At which biaxial strain in the (110) plane does the effective hole mass of B2PN (I-42d) come to 0.578 mₑ, within 0.010 mₑ? Calculations with PBEsol, carried out in VASP 6.6.1, are used to answer this. Runs are possible at 0, +0.5, +1 and +1.5 %, and at no intermediate or other setting.

The first run, at 0 %, gives 0.806 mₑ. The first run, at the extreme setting, gave a value that was too high, which leaves only one direction open. The run at +1 % comes next and yields 0.598 mₑ. The change was in the right direction but too small. Moving further, to +1.5 %, gives 0.574 mₑ. This result is acceptable within the tolerance, which ends the search.